Choosing the pressure for a target mean nearest-neighbour distance in AlB3N4 (Imm2)

Our goal here: a mean nearest-neighbour distance of 1.4946 Å for AlB3N4 (Imm2), within 0.0005 Å, by choosing the right pressure. All runs are done with PBE+D3(BJ) in the unnamed plane-wave code. Runs can only be done at the following settings: 0, 2, 4 and 8 GPa.

The first setting is 0 GPa, which gives 1.4995 Å. The result so far is too high. Since pressure usually brings the atoms closer together, the next run uses 2 GPa, which gives 1.4967 Å. The linear estimate from the last two runs is about 3.5 GPa. At 4 GPa, the nearest available setting, we get 1.4943 Å. This is within the tolerance of the target, so the search stops here.